The aim is to identify, from 8 crystals that contain nitrogen, a crystal whose density equals 4.6 g/cm³ with a tolerance of 0.3 g/cm³. Candidates are calculated one after another with AM05 in VASP 6.6.1. The candidates and their known values of the mean atomic mass are given in the following table.

```
candidate  structure  mean atomic mass (u)
B4AsP2N         Amm2                  24.3
Hf4CN3          Cmmm                  96.0
AlGaSbN         Pmm2                  58.1
AlGaBN3         P3m1                  24.9
KYCdN2         P-4m2                  53.7
NbAlCN          P3m1                  36.5
TaMoN2         P-3m1                  76.2
MgMoN2      P6_3/mmc                  37.1
```

For crystals that contain nitrogen, earlier data suggest that the density is mostly higher where the mean atomic mass is higher, which is used to direct the search.

The initial calculation, for B4AsP2N, returns a density of 3.8 g/cm³. As this falls short of the target, a crystal with a higher mean atomic mass is chosen next: AlGaBN3, with 24.9 u, which gives 4.5 g/cm³. This crystal thus satisfies the target, and the search ends after two runs in total.